**Search for the biaxial strain in the (001) plane that gives Si3GeC2 (Cm) a target mean nearest-neighbour distance**

The question is at which biaxial strain in the (001) plane the mean nearest-neighbour distance of Si3GeC2 (Cm) reaches 1.964 Å, within 0.001 Å. Calculations with PBEsol in Quantum ESPRESSO answer it. The set of accessible settings is limited to -1.5, -0.75, 0, +0.75 and +1.5 %.

The first run is made at 0 %. It gives 1.971 Å. Status: the value is too high. Known relation: stretching a crystal usually moves its atoms apart. Next setting: -1.5 %. Result: 1.958 Å. Drawing a straight line through the last two runs puts the target at about -0.81 %. The run is made at -0.75 %, as close as possible. It gives 1.964 Å. This lies within the tolerance. The search ends after three runs.